Here we search 13 crystals of two elements for one whose Debye temperature comes to 531.1 K within 20.0 K. Calculations with PET-OMAD-S in UPET are run for one candidate at a time. For each candidate, the volume per atom is known from previous calculations. These values are collected here.

| candidate | volume per atom (Å³) |
|---|---|
| FeSi (P2_13) | 10.663 |
| HgSe (wurtzite) | 28.825 |
| V2Mo (cubic Laves) | 13.777 |
| LuS (rock salt) | 18.762 |
| Mg3Sb (Cu3Au type) | 22.421 |
| MgO (wurtzite) | 11.897 |
| IrRu2 (CdI2 type) | 13.586 |
| ScS (NiAs type) | 17.367 |
| CaO (rock salt) | 13.535 |
| Ta3Nb (P2/m) | 17.644 |
| PbSe (rock salt) | 28.434 |
| Si5Sn (I-4m2) | 22.106 |
| Cu2As (P4/nmm) | 13.743 |

Earlier results for crystals of two elements show that those with a larger volume per atom mostly have a lower Debye temperature. We used this to guide our choice of candidates.

We start with LuS. Its Debye temperature is 233.9 K.

That lies below the target, so we move to FeSi, which has a smaller volume per atom of 10.663 Å³. The calculation gives 664.8 K.

From a linear estimate based on the last two results, a volume per atom of about 13.176 Å³ should reach the target. The best match left is CaO, at 13.535 Å³, which gives 650.2 K.

That is too high. The next candidate should have a larger volume per atom, so we choose ScS, with 17.367 Å³, and obtain 493.9 K.

This is too low, so we next take a crystal with a smaller volume per atom: V2Mo, whose volume per atom is 13.777 Å³. It gives 406.5 K.

Against the rule of thumb, V2Mo takes us further from the target. The volume per atom is clearly not the whole story, but the search goes on. Since we are below the target, we look for a smaller volume per atom. For IrRu2 it is 13.586 Å³, and the result is 525.8 K.

So this is the crystal that was sought, and the search ends at this point.